Searching films that contain aluminium for a target electron affinity

We sought to identify which of 13 films that contain aluminium has an electron affinity of 2.260 eV, to within 0.080 eV, by calculating the electron affinity of one candidate at a time with LDA in GPAW 26.7.0. The geometries were taken from earlier relaxations performed with PBE.

The band gap of each candidate, as obtained in earlier calculations, appears in the table below.

| candidate | crystal structure | film | band gap (eV) |
|---|---|---|---|
| ScAlN2(001) | – | 9 Å, Al at the surface | 0.4 |
| Al4GaAsP4(010) | Cm | 3.9 Å | 2.1 |
| AlGa2As2P(010) | Imm2 | 18.0 Å | 0.9 |
| Al3SbAs2(110) | – | 12 Å, Sb at the surface | 0.5 |
| AlP(110) | zinc blende | 11.7 Å | 1.2 |
| AlGaSbAs(11-20) | R3m | 10.6 Å | 0.5 |
| AlGaBiAs(11-20) | R3m | 4.3 Å | 1.3 |
| Al2SeS(100) | Pmn2_1 | 3.7 Å | 2.1 |
| Al2O3(0001) | R-3c | 6.6 Å | 4.9 |
| KAlF4(100) | I-4m2 | 7.3 Å | 6.2 |
| AlInP2(11-20) | R3m | 8.1 Å | 1.5 |
| AlH3(010) | Pnnm | 11.1 Å | 2.5 |
| AlInS3(10-10) | R-3 | 7.3 Å | 1.3 |

Earlier data for films that contain aluminium suggest that the band gap and the electron affinity vary in opposite directions: where the band gap is larger, the electron affinity is mostly smaller. The choice of candidates followed this pattern.

Al3SbAs2(110) was calculated first, with an electron affinity of 4.483 eV. To lower the value, a candidate with a larger band gap was selected. Al2O3(0001), with 4.9 eV, gave 2.300 eV. This crystal thus satisfies the target of 2.260 eV and concludes the search.